I need the strain along [100] under uniaxial stress at which AlGa2SbAs2 (Pmn2_1) has a minimum direct gap of 0.532 eV, with a tolerance of 0.004 eV. To find it I ran PBEsol calculations in GPAW 26.7.0 at several settings. For this check, calculations are possible at -2.25, -1.5, -0.75 and 0 % only, and I cannot add intermediate settings.

The first run, at -2.25 %, gives 0.467 eV. I began at one end of the available settings. The value was too low, so the only settings left to try were on one side, and I continued with -1.5 %. It gave 0.503 eV. The straight line through the last two results meets the target at about -0.90 %. At -0.75 %, the closest setting, the result is 0.530 eV. This meets the target: at -0.75 % the result is 0.530 eV. The search took three runs.